We screen 14 crystals that contain indium for a band gap of 0.976 eV, allowing 0.100 eV, with sequential rSCAN calculations in GPAW. The geometries stem from an earlier relaxation at the r2SCAN level. The candidates and their known mean atomic mass are as follows.

| candidate | structure | mean atomic mass (u) |
|---|---|---|
| GaIn5N6 | P3m1 | 61 |
| Al2InAsP2 | P3m1 | 51 |
| YSc4InN6 | C2/m | 39 |
| GaIn3As4 | Pm-3m | 89 |
| In2BAsP2 | Imm2 | 63 |
| AlInAg2Te4 | I-4 | 108 |
| Sc3InB2N6 | C2 | 30 |
| Al2GaInP4 | P3m1 | 45 |
| ScInCu2O4 | C2/m | 44 |
| Lu3InO6 | Pm | 74 |
| AlInO3 | R3c | 38 |
| In4BiP3 | P-43m | 95 |
| In2BiAs | P-4m2 | 128 |
| Sc3In2N5 | C2/m | 43 |

The choice of candidates follows a trend seen in earlier results for crystals that contain indium. In these, a higher mean atomic mass usually comes with a smaller band gap. The first candidate is Al2InAsP2, whose band gap comes out at 1.692 eV. The value exceeds the target. We therefore choose Lu3InO6, whose mean atomic mass is higher at 74 u, and obtain 2.584 eV. Contrary to the rule of thumb, Lu3InO6 takes the value further from the target. The mean atomic mass evidently does not decide the outcome alone, and the search goes on. Since the result is too high, the next candidate has a higher mean atomic mass. In2BiAs (128 u) gives 0.000 eV. A straight line through the last two results puts the target at a mean atomic mass of about 108 u. Of the remaining candidates, AlInAg2Te4 comes closest (108 u) and gives 1.023 eV. The value matches the target of 0.976 eV within the tolerance, so this crystal ends the search after four runs.